# Setting biaxial strain in the plane normal to [001] so that RbOH (P2_1/m) has the wanted pressure

Search over biaxial strain in the plane normal to [001] for RbOH (P2_1/m): the pressure should come to 1.37 GPa within 0.03 GPa. Calculations: PBEsol, the unnamed code. Runs are limited to -3.43, -3.27, -0.17, +0.97 and +1.7 %.

First run at -0.17 %: 0.06 GPa. The last result is too low, and stretching a crystal lowers the pressure in it. The next run therefore uses -3.27 % and gives 1.39 GPa. That is near enough to 1.37 GPa, so the search ends after two runs. By interpolation, 1.37 GPa exactly would fall at about -3.223 %.